**Finding a crystal with a wanted volume per atom among crystals that contain gallium**

Which of 14 crystals that contain gallium has a volume per atom of 8.82 Å³, within 0.50 Å³? The volume per atom is calculated with PBEsol in VASP 6.6.1, one candidate at a time. The known mean atomic masses of the candidates are listed below.

```
candidate     structure  mean atomic mass (u)
Ga3Se        Cu3Au type                 72.03
GaCuSe2           P-4m2                 72.80
ZnGa3        Cu3Au type                 68.64
Al3GaO6              R3                 24.67
Ga3InN4              Cm                 47.50
AlGa7N8            P3m1                 39.19
GaF         zinc blende                 44.36
ScGa3P4            Cmmm                 47.25
ScGaCl6             R-3                 40.92
Ga2In2As3P         Cmm2                 78.10
GaIn3N4            P3m1                 58.78
AlGa7As8          F-43m                 69.65
GaAs            WC type                 72.32
MgGaF5             Immm                 27.00
```

For crystals that contain gallium, earlier results show that the volume per atom is mostly larger when the mean atomic mass is higher, so the next candidate is chosen with that in mind.

ScGa3P4 comes first. Its volume per atom is 17.07 Å³. Too high, so the search moves to a lower mean atomic mass. Al3GaO6, at 24.67 u, gives 8.83 Å³. This crystal is the one that was looked for, so the search ends here.